This page tracks a search through 12 crystals that contain hafnium for an elastic constant C11 of 360.08 GPa within 20.00 GPa, with each candidate calculated separately in VASP at the PBE level. Below is the volume per atom of every candidate as obtained in earlier calculations.

\begin{tabular}{lrr}
\hline
candidate & structure & volume per atom (Å³) \\
\hline
Ba2HfTiO6 & Fm-3m & 13.829 \\
K2HfCl6 & Fm-3m & 29.685 \\
ZrHfSi2 & P4/mmm & 19.407 \\
HfO2 & fluorite & 10.876 \\
CaHfS3 & R32 & 23.692 \\
HfMoC & P3m1 & 14.193 \\
Zr2HfN3 & I4/mmm & 11.985 \\
HfWC2 & P4/mmm & 11.347 \\
HfCdO3 & R32 & 13.521 \\
HfH2 & I4/mmm & 8.702 \\
HfTiN2 & P4/mmm & 10.756 \\
Ca2ZrHfO6 & P4/mmm & 13.983 \\
\hline
\end{tabular}

The choice is guided by a pattern seen in earlier results for crystals that contain hafnium: a larger volume per atom mostly comes with a lower elastic constant C11. For HfTiN2, the first candidate, the calculation yields 493.08 GPa. Because the result is too high, we choose HfMoC next, whose volume per atom of 14.193 Å³ is larger. Its value is 373.52 GPa. With this result the search is complete, as this crystal is the one we set out to find.